Finding the strain along [0001] under uniaxial stress that gives ScAlInN3 (P3m1) a chosen maximum zone-centre phonon frequency without LO shift

We look for the strain along [0001] under uniaxial stress at which ScAlInN3 (P3m1) has a maximum zone-centre phonon frequency without LO shift of 656.50 cm⁻¹, within 0.80 cm⁻¹, using PBEsol in VASP. The set of possible settings is limited to 0, +1, +2 and +3 %.

We start at 0 % and obtain 662.13 cm⁻¹.

An extreme setting was used first, and the result was too high. The remaining candidates all lie on one side of it. Next is +1 %, with a result of 657.00 cm⁻¹.

This meets the target of 656.50 cm⁻¹ within the tolerance, so no further runs are needed. In total the search took two runs.